# Searching films with (110) faces for a target electron affinity

Here 10 films with (110) faces are checked one at a time for an electron affinity of 3.95 eV, to within 0.07 eV, using revPBE in Quantum ESPRESSO 7.5. All structures had been relaxed with PBEsol before these calculations.

For reference, the table below gives the band gap of the candidates, taken from earlier calculations.

```
candidate      crystal structure                     film  band gap (eV)
CdTe(110)            zinc blende                    9.3 Å           1.57
ZnCdTe2(110)                   –   9 Å, Te at the surface           1.73
AlN(110)                       –  11 Å, Al at the surface           2.66
ZnCdTeSe(110)                  –   9 Å, Se at the surface           1.38
LaTaO4(110)                 C2/m                    7.7 Å           4.33
Al5In2N7(110)                  –  11 Å, In at the surface           0.48
YVO4(110)               I4_1/amd                   10.1 Å           2.83
SiGe(110)            zinc blende          3.9 Å, H-capped           2.22
ZnCdTeS(110)                   –    9 Å, S at the surface           1.18
BP(110)              zinc blende                    8.0 Å           0.58
```

For films with (110) faces, the band gap and the electron affinity have mostly moved in opposite directions in earlier results. So we pick candidates with that in mind.

The search opens with SiGe(110), whose electron affinity is 2.72 eV.

The value falls short, so we pick BP(110), with a smaller band gap of 0.58 eV. Its result is 5.03 eV.

Drawing a straight line through the last two results, the target should lie near a band gap of 1.35 eV. The closest remaining candidate is ZnCdTeSe(110) (1.38 eV), which gave 3.97 eV.

This is the one. No further candidates are needed.